At which biaxial strain in the (010) plane would the minimum direct gap of MgSiN2 (Pna2_1) come to 4.47 eV, within 0.02 eV? We answered this with PBE+D3(BJ) runs in VASP. The search was limited to the settings for which runs were possible, namely -1.2, 0, +1.2 and +2.4 %.

At 0 %, the first result was 4.64 eV. The value was above the target, and the direction was not yet known, so we tried +2.4 % next. This gave 4.29 eV. From a straight line through the last two points, the target lay at about +1.2 %. The run at +1.2 %, the nearest setting, gave 4.48 eV. This met the target of 4.47 eV within the tolerance after three runs in total.